This section identifies which of 8 crystals of three elements reaches an effective electron mass of 0.49 mₑ to within 0.02 mₑ. Each candidate is calculated in turn with rVV10 in Quantum ESPRESSO 7.5. All structures used here were relaxed beforehand with PBE+D3(BJ). Values of band gap for all candidates, known from earlier calculations, are collected in the table below.

```
candidate  structure  band gap (eV)
HfSnS4          P3m1            0.9
In4Se3S         P3m1            0.3
CaClF           P3m1            4.6
HfPtS4          P2/m            0.7
Al4Se3S         P3m1            1.2
ZrSnS4          P3m1            0.8
PtSnS4          P3m1            0.3
GaInS2           R3m            0.8
```

Earlier results for crystals of three elements show that those with a larger band gap mostly have a larger effective electron mass. This guides the choice of candidates.

As the first candidate, CaClF has an effective electron mass of 1.26 mₑ. This is above the target, so a crystal with a smaller band gap is next: Al4Se3S, with 1.2 eV. It gives 0.48 mₑ. This crystal meets the target, and no further candidates are examined.